Crystals that contain vanadium: selection of a crystal with a given shear modulus

A crystal with a shear modulus of 79.9 GPa, within a tolerance of 4.0 GPa, is sought among 13 crystals that contain vanadium. Calculations are performed one crystal at a time, with PET-OMat-S in UPET.

The following values of formation energy were taken from earlier calculations on the candidates.

```
candidate           formation energy (eV/atom)
VZnNi (Imm2)                            -0.064
V2NiPtSi4 (Pm)                          -0.394
Zr3VB4 (Pm)                             -0.672
VWSi2Ge2 (Cmmm)                         -0.181
VCr4N5 (R-3m)                           -0.561
ZrHfV2Si4 (Pm)                          -0.613
TiVSi4 (Amm2)                           -0.431
Ta2VC3 (P-3m1)                          -0.565
Sc2V2CuPt (P4/mmm)                      -0.129
VW3N4 (P3m1)                            -0.339
Ti2VNiSi4 (Pm)                          -0.450
TiVMoN3 (P3m1)                          -1.003
ZrHfV4H8 (I-4)                          -0.332
```

Earlier results for crystals that contain vanadium show that those with a higher formation energy mostly have a lower shear modulus. This is used to guide the choice of candidates.

Sc2V2CuPt was calculated first and yielded 32.8 GPa. To bring the value up, the next pick had a lower formation energy. It was V2NiPtSi4, whose formation energy was -0.394 eV/atom, and the result was 77.4 GPa. The result lies within the tolerance, and the crystal is taken as the one that was looked for.